The task is to find the strain along [001] under uniaxial stress that brings the uniaxial stress of Si11GeN16 (P1) to -3.5 GPa. A deviation of up to 0.7 GPa is accepted. We use r2SCAN in GPAW 26.7.0. Only the settings -2, -1, +1 and +2 % are available for runs.

First, a run at +1 %. It gives 3.5 GPa. The value so far is too high. It is known that more stretching needs more tensile stress. The next run therefore used -1 % and gave -3.5 GPa. This meets the target of -3.5 GPa within the tolerance. The search ends after two runs.